Search among crystals that contain aluminium for a target mean nearest-neighbour distance

This report tracks a search among 8 crystals that contain aluminium for a mean nearest-neighbour distance of 1.93 Å within 0.04 Å, using PBE+D3(BJ) in Quantum ESPRESSO 7.5, one candidate per run.

The candidates and their known mean atomic masses are listed below.

```json
[
  {"candidate": "Al2SbAs", "structure": "P-4m2", "mean atomic mass (u)": 62.66},
  {"candidate": "AlBN2", "structure": "P-6m2", "mean atomic mass (u)": 16.45},
  {"candidate": "Al2Te2Se", "structure": "R-3m", "mean atomic mass (u)": 77.63},
  {"candidate": "Al3B3Sb2N4", "structure": "P3m1", "mean atomic mass (u)": 34.41},
  {"candidate": "AlSbTe3", "structure": "R3m", "mean atomic mass (u)": 106.31},
  {"candidate": "Al2B4PN5", "structure": "P3m1", "mean atomic mass (u)": 16.52},
  {"candidate": "AlAgBr2Cl2", "structure": "Cm", "mean atomic mass (u)": 60.93},
  {"candidate": "Al2B4AsN5", "structure": "P3m1", "mean atomic mass (u)": 20.18}
]
```

The choice is guided by earlier results for crystals that contain aluminium: there, a higher mean atomic mass mostly means a larger mean nearest-neighbour distance. Run 1, Al2B4AsN5: 1.68 Å. The value falls short, so we choose a higher mean atomic mass. Al3B3Sb2N4, with 34.41 u, gives 1.93 Å. This crystal fits the target within tolerance, so the search stops here.